Calculations with PBE0 in VASP 6.6.1 are performed on one candidate at a time to find which of 14 crystals of three elements has a minimum direct gap of 6.031 eV, within 0.200 eV. Prior to these calculations, the structures were relaxed with r2SCAN+D3(BJ). Known values of the mean atomic mass for the candidates are collected in the following table.

| candidate | mean atomic mass (u) |
|---|---|
| MgTiSe3 (P4mm) | 61.82 |
| MgTiO3 (P4mm) | 24.03 |
| ScHO2 (P6_3/mmc) | 19.49 |
| ScInS3 (P3m1) | 51.19 |
| ScInTe3 (P3m1) | 108.52 |
| ScHO2 (Cmc2_1) | 19.49 |
| ScHO2 (R-3m) | 19.49 |
| AlB3N4 (Imm2) | 14.43 |
| GaB5N6 (P-62m) | 17.32 |
| ScInSe3 (P3m1) | 79.34 |
| ScB5N6 (P-62m) | 15.25 |
| ScHO2 (Pnma) | 19.49 |
| ScHO2 (P2_1/m) | 19.49 |
| MgTiS3 (P4mm) | 33.67 |

Earlier results for crystals of three elements show that those with a higher mean atomic mass mostly have a smaller minimum direct gap. This trend was used to guide the choice of candidates.

Calculation of ScInSe3 as the first candidate yields 2.672 eV. The value is too low, and MgTiO3, having a lower mean atomic mass of 24.03 u, is therefore examined. It gives 5.679 eV. Linear estimation based on the previous two results points to a mean atomic mass of about 17.56 u. Accordingly, GaB5N6, with 17.32 u, is calculated next, giving 5.915 eV. The target of 6.031 eV is reached within the tolerance, and the search was completed after three runs with this crystal.